The aim is to find which of 8 crystals of four elements has a band gap of 1.91 eV, within 0.08 eV. The band gap is calculated for one candidate at a time with PBE in GPAW 26.7.0.

For each candidate, the formation energy is already known from earlier calculations and is shown in the table.

<table>
<tr><th>candidate</th><th>formation energy (eV/atom)</th></tr>
<tr><td>Sr3Ti2SnO9 (P-3m1)</td><td>-2.802</td></tr>
<tr><td>HfTaSnC (Pmm2)</td><td>0.575</td></tr>
<tr><td>Ti2Ni2P3F3 (R3)</td><td>-1.316</td></tr>
<tr><td>NaSn2BiO6 (C2/m)</td><td>-1.414</td></tr>
<tr><td>ZnCd2TeSe2 (Imm2)</td><td>-0.570</td></tr>
<tr><td>TaWMo2Si8 (I-4m2)</td><td>-0.417</td></tr>
<tr><td>Mg3ZnCdO5 (P2/m)</td><td>-2.019</td></tr>
<tr><td>ZnHgBiCl (P3m1)</td><td>-0.220</td></tr>
</table>

The choice was guided by earlier results for crystals of four elements, in which a higher formation energy mostly comes with a smaller band gap.

The first calculation is for ZnHgBiCl and gives 0.00 eV. The result is too low, so a crystal with a lower formation energy is chosen next: Mg3ZnCdO5, with -2.019 eV/atom. It gives 2.05 eV. The value exceeds the target. Next is NaSn2BiO6, whose formation energy is higher, at -1.414 eV/atom. The result is 1.88 eV. The result matches the target of 1.91 eV, so this is the crystal sought. The search took three runs.